We look for a crystal among 13 crystals of space group C2/m that contain oxygen with a density of 6.5 g/cm³. A deviation of up to 0.1 g/cm³ is accepted. Each candidate is calculated separately with SevenNet at the SevenNet-l3i5+D3(BJ) level. For all candidates, the mean atomic mass is known in advance:

| candidate | mean atomic mass (u) |
|---|---|
| Sb2Te2O | 102.9 |
| Ga4GeO8 | 36.9 |
| TaNbO5 | 50.6 |
| ScGaCu2O4 | 38.2 |
| MgCdH4O4 | 20.5 |
| Ca2Ti2MnO8 | 27.6 |
| Al4GeO8 | 23.7 |
| Bi2Te2O | 137.8 |
| HfTi3O8 | 37.5 |
| In4GeO8 | 50.8 |
| NbNO | 41.0 |
| ScAlO3 | 24.0 |
| Ba2LaNbO6 | 60.2 |

For crystals of space group C2/m that contain oxygen, earlier results link mean atomic mass and density. A higher mean atomic mass usually means a higher density. The choice follows that link.

Candidate 1 is Bi2Te2O. It gives 8.5 g/cm³.

Above target. The next choice is Sb2Te2O, with a lower mean atomic mass of 102.9 u. Its result is 6.5 g/cm³.

The result is close enough to the target. So this crystal is the one we wanted.